The task is to determine at which biaxial strain in the (0001) plane the in-plane stress of Nb2V2WC5 (R-3m) comes to −4.5 GPa within 0.9 GPa. Each run is a PET-OMAD-S calculation in UPET. The setting cannot be varied freely here, because results can be obtained at -2, -1, +1 and +2 % and at no other values.

Starting at +1 %, we find 4.3 GPa. At this stage the value is too high. It is known that more stretching needs more tensile stress, and so the setting −1 % should bring the value closer to the target. The run gives −4.9 GPa. The result is within the tolerance of the target, so we stop here, having made two runs. Interpolation between the calculated points puts the setting for exactly −4.5 GPa at roughly −0.91 %.